# Thickness of a film with (001) faces required for a given minimum direct gap in GeO2 (P4_12_12)

The search determines the thickness of a film with (001) faces at which the minimum direct gap of GeO2 (P4_12_12) reaches 2.001 eV to within 0.005 eV, using PBE calculations in GPAW. The computed data cover only the settings 5.5, 7.3, 9.1 and 11 Å.

At 9.1 Å the result is 1.935 eV. The value is too low, and one run does not show which way to go, so 7.3 Å is tried next: 1.974 eV. Going further in the same direction, the run at 5.5 Å gives 1.999 eV. This meets the target within the tolerance and concludes the search.